Among 10 crystals that contain caesium, one with a mean nearest-neighbour distance within 0.050 Å of 1.928 Å is sought. Calculations are performed with CHGNet 0.3.0 in the chgnet package for a single candidate at a time. The mean atomic mass of each candidate is already known and is listed below.

| candidate | mean atomic mass (u) |
|---|---|
| Cs2NaInF6 (Fm-3m) | 51.8 |
| Cs2KInI6 (Fm-3m) | 118.1 |
| Cs2KAlI6 (Fm-3m) | 109.3 |
| CsGaRu2O6 (P4/mmm) | 50.1 |
| CsCl (rock salt) | 84.2 |
| Cs2KScV2O8 (P3m1) | 41.4 |
| Cs2AgSbCl6 (Fm-3m) | 70.8 |
| Cs2RbInF6 (Fm-3m) | 58.0 |
| CsScWMoO8 (P3m1) | 48.8 |
| CsCaBr3 (cubic perovskite) | 82.5 |

In earlier results for crystals that contain caesium, the crystals with a higher mean atomic mass mostly also have a larger mean nearest-neighbour distance. The search makes use of this.

1. The search begins with Cs2KAlI6, which gives 3.167 Å.
2. The value is above the target. A lower mean atomic mass is therefore sought, and Cs2NaInF6 (51.8 u) is calculated next, giving 2.368 Å.
3. Since the result is too high, the search moves to a lower mean atomic mass. The candidate CsScWMoO8, whose mean atomic mass is 48.8 u, gives 1.958 Å.

It is thus the crystal that was sought, and the search ends here.